Which of 13 crystals with the half-Heusler structure has a Fermi velocity of 5.096 ×10⁵ m/s, within 0.300 ×10⁵ m/s? To answer this, the Fermi velocity of one candidate after another is calculated with LDA in SIESTA 5.4.2. Structural relaxation was carried out in advance with PBEsol, and the values were calculated for those structures. The following table lists the candidates together with their known mean atomic mass.

<table>
<tr><th>candidate</th><th>mean atomic mass (u)</th></tr>
<tr><td>AlCoNi</td><td>48.2</td></tr>
<tr><td>PtIrSi</td><td>138.5</td></tr>
<tr><td>LiMgSn</td><td>50.0</td></tr>
<tr><td>VPtSi</td><td>91.4</td></tr>
<tr><td>HfCoSi</td><td>88.5</td></tr>
<tr><td>AlCoRu</td><td>62.3</td></tr>
<tr><td>AlCoCu</td><td>49.8</td></tr>
<tr><td>VNiP</td><td>46.9</td></tr>
<tr><td>CoPtSi</td><td>94.0</td></tr>
<tr><td>AlCoPt</td><td>93.7</td></tr>
<tr><td>CoMoSi</td><td>61.0</td></tr>
<tr><td>YGaPb</td><td>121.9</td></tr>
<tr><td>YCdPb</td><td>136.2</td></tr>
</table>

The search is guided by a trend seen in earlier results for crystals with the half-Heusler structure, where a higher mean atomic mass mostly comes with a higher Fermi velocity.

The first candidate is VPtSi, and its Fermi velocity comes out as 1.715 ×10⁵ m/s.

The value is below the target. The next candidate therefore has a higher mean atomic mass: YCdPb, at 136.2 u, gives 5.133 ×10⁵ m/s.

The result falls within the tolerance, so this crystal is the one sought, found after two runs.